The task is to find, among 10 crystals of space group P2_1/m, a crystal with a mean nearest-neighbour distance of 2.455 Å within 0.030 Å. We calculate one candidate after another with SevenNet-0, using SevenNet 0.13.0. The following table gives the mean atomic mass for each candidate, which is known before the search.

```
candidate   mean atomic mass (u)
ZrTa2C3                    81.53
Al6Se7                     54.98
GeSnO4                     42.56
NiCu2Sn                    76.12
Li2SiSnCO7                 23.72
Ni4Si3Ge                   48.96
NiRuSiGe                   65.12
Pd4Si3Ge                   72.82
ZrHfSi2                    81.47
Pd2SiGe                    78.39
```

Earlier results show a trend for crystals of space group P2_1/m. When their mean atomic mass is higher, their mean nearest-neighbour distance is mostly larger as well, so I let this guide the choice.

1. For the first candidate, Li2SiSnCO7, we obtain 1.617 Å.
2. The value falls short of the target. We therefore try NiCu2Sn, which has a higher mean atomic mass of 76.12 u, and obtain 2.602 Å.
3. We fit a straight line to the last two results and obtain a mean atomic mass of about 68.30 u for the target. The closest remaining candidate, NiRuSiGe with 65.12 u, gives 2.381 Å.
4. A straight line through the last two results places the target at a mean atomic mass of about 68.80 u. Of the remaining candidates, Pd4Si3Ge comes closest (72.82 u), and it gives 2.473 Å.

The search stops here, after four runs, because this crystal meets the target closely enough.